Required biaxial strain in the (001) plane for a given strain normal to the plane of FeCoNiPt (Pmmm)

The question is at which biaxial strain in the (001) plane the strain normal to the plane of FeCoNiPt (Pmmm) reaches -1.8 %, within 0.2 %. I answer it with PW91 calculations in SIESTA. My runs are limited to -1.6, -0.8, +0.8 and +1.6 %.

At +0.8 % the result is -0.9 %. It is known that a crystal that is stretched in a plane usually gets thinner across it. The value I have is too high, so I stepped to +1.6 % on the appropriate side and obtained -1.7 %. That meets the target within tolerance. I ended the search after two runs.